My aim was to find the strain along [010] under uniaxial stress for which the transverse strain of ZnAu7 (P2/m) comes to -0.30 % with an accuracy of 0.06 %. I did this with PBEsol in VASP 6.6.1. The settings available to me were -1.5, -0.75, +0.75 and +1.5 %, and no others.

I started at +1.5 % and got -0.62 %.

The value so far was too low. Since a crystal that is stretched in one direction usually shrinks across it, I moved to +0.75 %, which gave -0.30 %.

That is close enough to the target of -0.30 %, and the search ended after two runs.